## Searching crystals of space group Pm that contain nitrogen for a target bulk modulus

The question here is which of 13 crystals of space group Pm that contain nitrogen has a bulk modulus of 132.88 GPa, within 6.00 GPa. The bulk modulus is calculated with PET-OMat-S in UPET, one candidate at a time.

For each candidate, the formation energy from earlier calculations is as follows.

| candidate | formation energy (eV/atom) |
|---|---|
| GaIn5N6 | −0.027 |
| Ga3As3N8 | 0.271 |
| Y2Sc5InN8 | −1.603 |
| Zr2Hf4C5N | −1.157 |
| AlGa5As5N | −0.290 |
| V3Ga3N8 | −0.472 |
| YScGa2N4 | −0.998 |
| AlGa2AsN2 | −0.377 |
| Zr3HfNb2C3N3 | −1.260 |
| HfTaN | −1.128 |
| Nb2W3C2N3 | −0.568 |
| Si5GeP2N6 | −0.599 |
| Zr5HfC2N4 | −1.565 |

For crystals of space group Pm that contain nitrogen, earlier results suggest that a higher formation energy usually comes with a lower bulk modulus, and the search follows this. The first candidate is GaIn5N6, whose bulk modulus comes out at 124.01 GPa. Too low. Moving to a lower formation energy, the search takes AlGa5As5N, at −0.290 eV/atom, which returns 68.58 GPa. Contrary to the rule of thumb, AlGa5As5N takes us further from the target. The formation energy clearly does not decide everything, and we carry on. Since the value falls short of the target, Si5GeP2N6 was taken next because of its lower formation energy of −0.599 eV/atom. The result is 146.06 GPa. A straight line through the two latest results meets the target at a formation energy of about −0.546 eV/atom, so the next candidate is Nb2W3C2N3, at −0.568 eV/atom. It yields 353.91 GPa. With Nb2W3C2N3 the value moved the wrong way, despite its formation energy. Other factors matter too, and the search goes on. Since the result exceeds the target, the next choice is AlGa2AsN2, whose formation energy of −0.377 eV/atom is higher. It yields 86.30 GPa. Drawing a straight line through the last two results, we expect the target near a formation energy of −0.410 eV/atom. V3Ga3N8, with −0.472 eV/atom, is the nearest remaining candidate and gives 130.03 GPa. This is the crystal we were looking for, and the search ends here.